The study searches 8 crystals of space group Immm for one with a maximum zone-centre phonon frequency without LO shift of 274.7 cm⁻¹, within 20.0 cm⁻¹. We compute the maximum zone-centre phonon frequency without LO shift for one candidate after another, using r2SCAN in the unnamed plane-wave code. The known mean atomic mass of all candidates appears in the table below.

| candidate | mean atomic mass (u) |
|---|---|
| SiGe2SnO8 | 35.00 |
| Hf3PbO8 | 72.56 |
| Hf3SnO8 | 65.18 |
| Al3In2N5 | 38.06 |
| WMo3 | 117.92 |
| Hf3SiO8 | 57.63 |
| Hf3GeO8 | 61.34 |
| VPt2 | 147.03 |

The search draws on earlier results for crystals of space group Immm, in which the maximum zone-centre phonon frequency without LO shift is mostly lower where the mean atomic mass is higher.

1. We begin with SiGe2SnO8, which gives 885.2 cm⁻¹.
2. Too high. The next candidate, WMo3, has a higher mean atomic mass (117.92 u) and yields 268.1 cm⁻¹.

It is the crystal the search is after, so no further candidate is checked.